Among 10 crystals of space group R3 that contain nitrogen, the task is to find one with a mean nearest-neighbour distance of 2.07 Å, within 0.01 Å. Candidates were run with PET-OMat-S in UPET, one by one.

We already know the mean atomic mass for all candidates, as shown below.

```
candidate,mean atomic mass (u)
Al5InN6,27.8
Si3Ge3N8,29.6
Zr3Ge3N8,43.1
Al2Ga3InN6,38.5
Ga3SbN2,59.8
TaNb5N6,60.8
In8AsN7,68.2
Si3Pb3N8,58.4
CrWN2,66.0
Si3Sn3N8,39.5
```

Within crystals of space group R3 that contain nitrogen, the mean atomic mass and the mean nearest-neighbour distance have mostly risen together in earlier results: a higher mean atomic mass, a larger mean nearest-neighbour distance. That helps decide where to look.

A first calculation for Si3Sn3N8 yields a mean nearest-neighbour distance of 1.82 Å. The value falls short, which points to a crystal with a higher mean atomic mass. Next is In8AsN7 (68.2 u), giving 2.21 Å. Drawing a straight line through the two most recent results gives a mean atomic mass of roughly 57.9 u. Among those left, Si3Pb3N8 (58.4 u) is nearest, and its result is 1.85 Å. A straight line through the last two results puts the target at a mean atomic mass of about 64.4 u. Of the crystals left, CrWN2 comes nearest (66.0 u), and it gives 2.07 Å. That matches the target of 2.07 Å, and the search ends with this crystal.